Aim of this series: the pressure giving Al2GaInSbAs3 (P2_1) a band gap of 0.779 eV within 0.010 eV, found from runs with PBEsol in GPAW. Only the settings 0, 1.5, 3, 4.5 and 6 GPa were available for runs.

Run 1 was made at 1.5 GPa and gave 0.704 eV. Since the value was too low and one run gave no direction, the next run was placed at 0 GPa. Result: 0.606 eV. The last two results, joined by a straight line, put the target near 2.6 GPa. The next run was at 3 GPa, the closest available, and gave 0.775 eV. The result lay within the tolerance, so the search stopped there.